Goal: find the biaxial strain in the (001) plane at which the strain normal to the plane of CsPbCl3 (cubic perovskite) reaches 0.6 %, within 0.1 %. Calculations with PBE in Quantum ESPRESSO. The grid of settings is fixed at -1.6, -0.8, +0.8 and +1.6 %, so every run has to use one of these.

Starting at +1.6 %: -0.5 %. Current result: too low. Because a crystal that is stretched in a plane usually gets thinner across it, -0.8 % is the setting to try next. The run gives 0.3 %. Straight-line estimate: -1.70 %. Next run at -1.6 %, the nearest available, returns 0.6 %. This is within tolerance of the target, so the search ends.